The aim is to find the share of Hf replaced by Zr at which Hf (hcp) has a lattice parameter b of 5.586 Å, within 0.002 Å. The lattice parameter b is calculated with PBE in VASP. The available settings are restricted to 0, 25, 50, 75 and 100 %.

A first calculation at 50 % gives 5.578 Å. The result falls short of the target, and one run gives no direction. The second run, at 100 %, yields 5.596 Å. A straight line through the two latest results gives about 72 %. The nearest setting that can be used is 75 %. It gives 5.587 Å. With this result inside the tolerance of the target, the search is complete.